The goal is a strain normal to the plane of −0.176 % for BN (P6_3/mmc), with a tolerance of 0.040 %. We vary the biaxial strain in the (0001) plane and calculate each case with rev-vdW-DF2 in Quantum ESPRESSO 7.5. Not every setting can be computed. The runs are limited to -2.4, -1.2, +1.2 and +2.4 %.

A first calculation at +1.2 % gives 0.183 %.

The result is too high, but one point alone does not show the direction. A second run at −1.2 % gives −0.189 %.

That value is near enough to the target, so we stop after two runs.

An interpolation between the runs puts the exact value of −0.176 % at about −1.12 %.